The mean nearest-neighbour distance of Ga2PN (P3m1) is to reach 2.046 Å, within 0.002 Å, by choice of the biaxial strain in the (0001) plane. Runs use PBE+D4 in VASP. Calculations can be run at -4.5, -3, -1.5 and 0 % only.

Starting at 0 % gives 2.067 Å. So far the result is too high, and because stretching a crystal usually moves its atoms apart, the search moves to -3 %: 2.046 Å. This is within the tolerance. The search is complete after two runs.